### The biaxial strain in the (0001) plane at which GaPO4 (P3_121) reaches a chosen density

The target is a density of 3.394 g/cm³ for GaPO4 (P3_121), with a tolerance of 0.008 g/cm³, and the setting to be varied is the biaxial strain in the (0001) plane. The calculations are done with PBE in VASP. Only the settings -1.5, -0.75, 0, +0.75 and +1.5 % are available for the runs.

The search begins at -1.5 %, where the result is 3.430 g/cm³.
So far the value is too high. Since stretching a crystal usually lowers its density, the next setting should lie on the side that corrects this, and 0 % was chosen. It gave 3.353 g/cm³.
The last two runs define a straight line that crosses the target at about -0.80 %. Of the available settings, -0.75 % is closest, and it yields 3.391 g/cm³.
With this result the target of 3.394 g/cm³ is met within the tolerance, and the search ends.